Finding a crystal with a chosen band gap among crystals of space group Pmm2

Which of these 11 crystals of space group Pmm2 has a band gap of 2.6 eV, within 0.1 eV? The band gap is calculated for one candidate at a time with PBEsol in the unnamed plane-wave code. Here is the formation energy of each candidate, from earlier calculations.

```
candidate    formation energy (eV/atom)
WMoSiGe                           -0.11
MgZn5Te6                          -0.46
Zn3HgTe3S                         -0.38
LaNbPb2S3O3                       -1.60
BaSrHfPbO6                        -2.56
HfTi2TaN4                         -1.67
Sr2ZrTiO6                         -3.27
Nb3VN4                            -1.27
TaWSiC                            -0.09
B2SbAs                             0.22
NbWSiC                            -0.11
```

We can use a trend seen before in crystals of space group Pmm2: a higher formation energy mostly comes with a smaller band gap. It points to the next candidate.

First up is B2SbAs, with a band gap of 0.6 eV. The result is too low. We move to BaSrHfPbO6, whose formation energy is lower at -2.56 eV/atom, and get 1.8 eV. That is below the target. A crystal with a lower formation energy should help, so Sr2ZrTiO6 (-3.27 eV/atom) is next, giving 2.6 eV. This is the crystal we were looking for, so the search stops here.